The question addressed was at which strain along [010] under uniaxial stress the minimum direct gap of WSeS (Cm) attains 1.426 eV, within 0.005 eV. It was answered by PBE+D3(BJ) calculations performed with GPAW 26.7.0. For this search, computations are limited to the settings -1.5, 0, +1.5 and +3 %.

At 0 %, a value of 1.390 eV was obtained in the first run.

With the value below the target and only one run available, a second point was required. At +1.5 %, 1.429 eV was obtained.

The target of 1.426 eV is thus met within the tolerance, and the search is ended after two runs.

Interpolation between the runs places the exact target of 1.426 eV at about +1.38 %.